We seek the biaxial strain in the (010) plane at which Fe2NiPt (Pmmm) has a strain normal to the plane of 0.85 %, to within 0.20 %, and we use PBEsol in CP2K 2026.2 to find it. The calculations cover only the settings -1.6, -0.8, +0.8 and +1.6 %.

At +0.8 %, the starting point, the calculation yields -0.88 %. The value so far is too low. Since a crystal that is stretched in a plane usually gets thinner across it, the next run moves to -1.6 %, which gives 1.72 %. A straight line through the last two runs reaches the target at about -0.80 %. The nearest available setting is -0.8 %, and it gives 0.86 %. This meets the target 0.85 % within the tolerance and ends the search after three runs.

The table below collects the runs just described and keeps the order in which they were carried out.

<table>
<tr><th>strain (%)</th><th>normal strain (%)</th></tr>
<tr><td>0.8</td><td>-0.88</td></tr>
<tr><td>-1.6</td><td>1.72</td></tr>
<tr><td>-0.8</td><td>0.86</td></tr>
</table>